The share of Sn replaced by Ge needed for a target lattice parameter a in Si5Sn3 (Pm)

The question for this entry: at which share of Sn replaced by Ge does the lattice parameter a of Si5Sn3 (Pm) reach 5.921 Å, within 0.020 Å? We answer it with PBE calculations in GPAW 26.7.0. Only 0, 33.3, 66.7 and 100 % are available as settings for a run.

Our first setting is 100 %. It gives 5.565 Å. The first run sat at one end of the available range and came out too low, so only settings on one side remain. The next run uses 66.7 % and gives 5.677 Å.

We moved in the right direction, just not far enough. The next run is at 33.3 %, further on, and gives 5.808 Å. The linear estimate from the two latest results is about 4 %. At 0 %, the nearest available setting, the result is 5.909 Å. That meets the target of 5.921 Å within the tolerance, so no further runs are needed.